Determination of the strain along [11-20] under uniaxial stress that yields a prescribed minimum direct gap in WS2 (P6_3/mmc)

At which strain along [11-20] under uniaxial stress does the minimum direct gap of WS2 (P6_3/mmc) come to 1.98 eV, within 0.01 eV? This is determined below with r2SCAN+D3(BJ) in the unnamed code. The settings considered here are restricted to -2.25, -1.5, -0.75 and 0 %.

An initial run is made at 0 % and results in 1.90 eV. The first calculation used the setting at one end of the range and gave a value below the target. The search was accordingly restricted to the remaining side, where -0.75 % yielded 1.94 eV. A linear estimate from the last two runs places the target near -1.50 %. The closest setting available is -1.5 %, and it yields 1.98 eV. The target is thus reached within the tolerance, and the search was completed after three runs.